# Tuning the band gap of GaBPN (P3m1) through the pressure

We searched for the pressure that gave GaBPN (P3m1) a band gap of 0.755 eV, within 0.010 eV. The calculations used WC in SIESTA. The available settings were 0, 5, 10 and 15 GPa. No others could be used.

We started at 5 GPa. The result was 0.572 eV.

The result fell short. We needed a second point, so we ran at 0 GPa. The value was 0.459 eV.

A straight line through the last two runs reached the target at about 13.1 GPa. The nearest available setting was 15 GPa. It gave 0.758 eV.

The result was close enough to the target of 0.755 eV. The search ended after three runs.